Finding the biaxial strain in the (001) plane that gives Zn2TeS (P-4m2) a chosen mean nearest-neighbour distance

Which biaxial strain in the (001) plane gives Zn2TeS (P-4m2) a mean nearest-neighbour distance of 2.4513 Å, within 0.0010 Å? To find out, we calculate the mean nearest-neighbour distance with Stillinger-Weber in LAMMPS 22 Jul 2025 at several settings. The choice is restricted to -3, -2, -1 and 0 %, since these are the only settings at which a run can be made.

Our first calculation is made at 0 %. It gives 2.4556 Å.
So far the value is too high. Physics gives a clear hint here: stretching a crystal usually moves its atoms apart. Following that hint, we move to −2 % and obtain 2.4427 Å.
By a straight-line estimate from the two latest runs, we need about −0.7 %. The closest setting is −1 %, which gives 2.4490 Å.
The target of 2.4513 Å lies between the results for −1 % and 0 %, two neighbouring settings, but neither result is within the tolerance. The closer of the two is −1 %, with 2.4490 Å. A straight line between the two results reaches the target at about −0.7 %.